We search for the biaxial strain in the (0001) plane at which the density of AlCu (R-3m) reaches 5.50 g/cm³ within 0.01 g/cm³, using MACE-MPA-0 calculations in MACE 0.3.16. The available settings are limited to -3, -2, -1 and 0 %.

A first run at -2 % gives a value of 5.65 g/cm³. The current value is too high. Since stretching a crystal usually lowers its density, the next run uses 0 % and gives 5.50 g/cm³. The result meets the target of 5.50 g/cm³ within the tolerance, so the search stops after two runs.